Screening of crystals that contain aluminium for a specified net spin moment per atom

Using PBEsol in VASP 6.6.1, we calculated the net spin moment per atom for one candidate at a time in order to find which of 10 crystals that contain aluminium reaches 0.12 μB within 0.02 μB.

The table below gives the density of states near the Fermi level of every candidate as known from previous calculations.

| candidate | structure | DOS within 0.2 eV of the Fermi level (states/eV per atom) |
|---|---|---|
| AlCo3 | Cu3Au type | 1.583 |
| Ti2MnAl2FeCu2 | P-4m2 | 0.743 |
| Y2TiAlO6 | P4/mmm | 0.360 |
| AlCo2Ag | Heusler | 1.266 |
| Al3Mo | Cu3Au type | 0.782 |
| Lu2TiAlO6 | I4/m | 0.514 |
| LuTiAl2O6 | P4/mmm | 0.291 |
| AlCoRu | Cmcm | 0.950 |
| Cr2AlCuSe6 | R3 | 0.556 |
| Al5Co2Pt3 | Cmmm | 0.509 |

Earlier data for crystals that contain aluminium suggest that the density of states near the Fermi level and the net spin moment per atom vary together: where the density of states near the Fermi level is higher, the net spin moment per atom is mostly larger as well. The choice of candidates followed this pattern.

Cr2AlCuSe6 was calculated first, with a net spin moment per atom of 0.47 μB. To lower the value, a candidate with a lower density of states near the Fermi level was selected. LuTiAl2O6, with 0.291 states/eV per atom, gave 0.10 μB. As the value lies within the tolerance, this is the crystal sought, found after two runs.